Which share of Zn replaced by Cd puts the lattice parameter a of ZnSe (zinc blende) where we want it

To find the share of Zn replaced by Cd that brings the lattice parameter a of ZnSe (zinc blende) to 5.566 Å (within 0.020 Å), I ran a series of LDA calculations with ABINIT. The settings available are 0, 25, 50, 75 and 100 %. No other values can be run.

The first run, at 50 %, gives 5.787 Å. Too high, but a single run doesn't show the trend. A second run at 100 % gives 6.010 Å. From the last two results, a straight line hits the target at roughly 0 %. The nearest setting, 0 %, gives 5.566 Å. That is within the tolerance, so the search stops here.